# Screening films that contain germanium for a target work function

I want to find which of the 15 films that contain germanium reaches a work function of 4.70 eV, within 0.04 eV. To answer this I calculate one candidate at a time with PBE in GPAW 26.7.0.

The table below lists the mean nearest-neighbour distance of each candidate from earlier calculations.

| candidate | crystal structure | film | mean nearest-neighbour distance (Å) |
|---|---|---|---|
| Li2CdSiGe2(11-20) | R3m | 6.5 Å | 2.574 |
| NiPtSiGe(010) | P2_1/m | 7.2 Å | 2.333 |
| PdIrGe(100) | P4/nmm | 7.8 Å | 2.478 |
| GeSiC2(11-20) | R3m | 7.9 Å | 1.712 |
| TiGe2(001) | Fddd | 13.2 Å | 2.635 |
| NiPd2RuGe2(001) | P-4m2 | 6.5 Å | 2.558 |
| ZrGe(100) | Pnma | 7.1 Å | 2.669 |
| TiSiGe(001) | P2/c | 9.1 Å | 2.547 |
| AlGeAsSe(110) | P4/mmm | 8.2 Å | 2.644 |
| NaAlGe(100) | P4/nmm | 6.3 Å | 2.764 |
| Nb2GeSe(100) | Imm2 | 3.4 Å | 2.576 |
| WMoSi3Ge(010) | Amm2 | 9.2 Å | 2.548 |
| MnNi2Ge2(001) | Cmcm | 14.9 Å | 2.390 |
| TiTaSiGe(010) | Cm | 3.6 Å | 2.576 |
| Ti2SiGe3(100) | C2 | 6.5 Å | 2.587 |

Earlier results for films that contain germanium show that those with a larger mean nearest-neighbour distance mostly have a smaller work function. This relation guides the choice among the candidates.

1. The first calculation, for Ti2SiGe3(100), gives a work function of 4.24 eV.
2. That is too low, so the next candidate should have a smaller mean nearest-neighbour distance. I chose MnNi2Ge2(001), whose mean nearest-neighbour distance is 2.390 Å. It gives 4.71 eV.

The result meets the target value 4.70 eV, so this is the crystal I was looking for.